**Tuning InSe (P-6m2) to a chosen volume per atom by varying the strain along [0001] under uniaxial stress**

Using the unnamed code with rVV10, we search for the strain along [0001] under uniaxial stress at which InSe (P-6m2) has a volume per atom of 31.03 Å³, to within 0.03 Å³. Runs can be done at 0, +0.8, +1.6 and +2.4 %, but not at any setting in between or beyond.

The search begins at +2.4 %, with a result of 31.09 Å³. The current result is too high. Given that stretching a crystal usually gives it more volume, the setting +1.6 % is the sensible next step, and it yields 30.96 Å³. The search ends without a match. The neighbouring settings +1.6 % and +2.4 % give results on either side of 31.03 Å³, and neither falls within the tolerance. Closest is +2.4 %, at 31.09 Å³. Drawing a straight line between them puts the target at roughly +2.03 %.